For Sn (I4_1/amd), the question is which thickness of a film with (101) faces brings the mean nearest-neighbour distance to 2.9884 Å, within 0.0020 Å. Runs with PBE in GPAW settle it. Only a discrete set of settings can be examined here, namely 5.7, 11.3, 17 and 22.7 Å.

The search starts at 11.3 Å, where the calculation gives 2.9729 Å.

The result falls short of the target. One run cannot show the direction, so we try 22.7 Å as well and obtain 2.9972 Å.

With the target between the values at 11.3 Å and 22.7 Å, the next step is 17 Å, lying between these two. It yields 2.9896 Å.

With this result inside the tolerance, the search is complete. It took three runs.